Picking one of the crystals of space group R3m by its minimum direct gap

Among 13 crystals of space group R3m, which one comes to a minimum direct gap of 1.662 eV, within 0.050 eV? To find out, r2SCAN calculations are run in GPAW, one crystal at a time. The table below gives the known mean atomic mass of each candidate.

```
candidate,mean atomic mass (u)
Li3NbTe3Se,72
Lu3AsSe3,120
KSe3Br,71
B2SbP,44
KGeI3,98
Tl3AsSe3,132
ZnInAsSe,84
RbGeI3,108
CsGeI3,117
Zn4CdTe4Se,96
ZrTiSn2O6,47
AgSbS2,73
ZnHgS2,83
```

To choose among the candidates, we use what earlier results show for crystals of space group R3m: a higher mean atomic mass mostly comes with a smaller minimum direct gap.

The first candidate is ZnHgS2, with a minimum direct gap of 0.825 eV.

That is below the target, so the next candidate has a lower mean atomic mass: B2SbP, at 44 u. It gives 1.671 eV.

The result is within the tolerance. This is the crystal we were searching for.